Worked example: the pressure at which AlGa2InO6 (Cm) reaches a given density

We wish to know the pressure at which the density of AlGa2InO6 (Cm) comes to 5.468 g/cm³, give or take 0.030 g/cm³. Calculations with PBE, carried out in VASP, will settle the question. The calculations can be carried out only at the following settings: 0, 3, 6, 9 and 12 GPa.

The first run, at 0 GPa, gives 5.421 g/cm³.

As the current value is too low and pressure raises the density, the search moves to 3 GPa. This gives 5.549 g/cm³. The target of 5.468 g/cm³ lies between the results for 0 GPa and 3 GPa, which are neighbouring settings, but neither result is within the tolerance. The closer of the two is 0 GPa, with 5.421 g/cm³. A straight line between the two results reaches the target at about 1.1 GPa.